# CuSe (P4/nmm): setting the density by biaxial strain in the (001) plane

We look for the biaxial strain in the (001) plane that brings the density of CuSe (P4/nmm) to 6.49 g/cm³ (tolerance 0.01 g/cm³), calculating with PBE+D3(BJ) in GPAW 26.7.0. Only the settings 0, +0.8, +1.6 and +2.4 % are available for runs.

The first run, at 0 %, gives 6.54 g/cm³. The current result is too high, and stretching a crystal usually lowers its density. The search therefore moves to +0.8 % and obtains 6.49 g/cm³. The result lies within the tolerance, and the search ends after two runs.